**Looking among crystals of space group P3m1 for one with a given Fermi velocity**

The search covers 11 crystals of space group P3m1, looking for a Fermi velocity of 3.8 ×10⁵ m/s within 0.1 ×10⁵ m/s, and each candidate is calculated individually with TPSS in VASP. Before these calculations, all structures had been relaxed with PBE.

For all candidates the mean atomic mass is known in advance, as shown in the following table.

```
candidate	mean atomic mass (u)
FeCoPd	74
Hg2PBr	128
In2CO	64
CoPdPt	120
TaVN2	65
TaRuN2	78
HfNbN2	75
TiNbN2	42
Hg2AsBr	139
GaAuSe2	106
GaAuTe2	130
```

Among crystals of space group P3m1, earlier results indicate that a higher mean atomic mass usually goes with a higher Fermi velocity. That trend is used to guide the search. For the first candidate, TaVN2, the calculated Fermi velocity is 2.6 ×10⁵ m/s. Being too low, this calls for a candidate with a mean atomic mass that is higher. GaAuSe2, at 106 u, gives 3.7 ×10⁵ m/s. This is the crystal we were looking for, so the search stops here.